Among 11 crystals that contain oxygen, I looked for one with a volume per atom of 11.16 Å³, within 0.09 Å³, calculating one at a time with PBEsol0 in the unnamed plane-wave code.

The mean atomic mass was already known for every candidate, as listed below.

```
candidate,structure,mean atomic mass (u)
HfPbO4,I4_1md,74.9
HfZn2SnO6,R3,52.4
PbO2,rutile,79.7
Hf3PbO8,Immm,72.6
HfO2,Pca2_1,70.2
HfO2,rutile,70.2
ZnSnO3,R-3,46.4
HfPb3O8,Immm,77.3
Ba2SnO4,I4/mmm,65.3
BiFeO3,R3c,62.6
HfZnO3,R-3,58.4
```

To choose, I relied on what earlier results show for crystals that contain oxygen: where the mean atomic mass is higher, the volume per atom is mostly larger too.

I started with HfZnO3, which gave 11.29 Å³.

To bring the value down, I chose HfZn2SnO6, with a lower mean atomic mass of 52.4 u, and it gave 11.20 Å³.

That puts it within the tolerance, so I stopped the search with this crystal.